Among 15 crystals of space group C2/m that contain sulfur, we look for one with a volume per atom of 22.5 Å³, to within 0.6 Å³. Candidates are calculated one after another with PBEsol in GPAW 26.7.0.

The candidates, with their known mean atomic mass:

| candidate | mean atomic mass (u) |
|---|---|
| Cd4Te2SeS | 101.98 |
| NaLiS2 | 23.51 |
| Ge5Se3S2 | 66.42 |
| TiMo2S4 | 52.57 |
| Pb4TeSeS2 | 137.44 |
| Sn4TeSeS2 | 93.19 |
| Na6LiAgS4 | 31.75 |
| Ge6Te2Se3S | 80.00 |
| TiSn3Se4S4 | 70.68 |
| Ge4TeSeS2 | 70.15 |
| Sn2SeS | 87.11 |
| CsRbCu2S4 | 59.21 |
| V3S4 | 40.15 |
| SnPb4Te3S2 | 139.44 |
| Ti2MoSnS8 | 47.24 |

The choice is guided by earlier results for crystals of space group C2/m that contain sulfur: in these, a higher mean atomic mass mostly comes with a larger volume per atom.

For TiSn3Se4S4, the first candidate, the calculated volume per atom is 23.8 Å³. The value is above the target. The next candidate, CsRbCu2S4, has a lower mean atomic mass of 59.21 u and yields 32.7 Å³. The rule of thumb fails for CsRbCu2S4, whose result moved away from the target. So the mean atomic mass is not sufficient as a guide, and the search proceeds. To lower the result, NaLiS2 is taken next, with a lower mean atomic mass of 23.51 u. It gives 18.3 Å³. Fitting a straight line to the last two results gives a mean atomic mass of roughly 33.92 u. Of those left, Na6LiAgS4 (31.75 u) is nearest, and its value is 22.8 Å³. The result is within the tolerance, so this is the crystal that was looked for.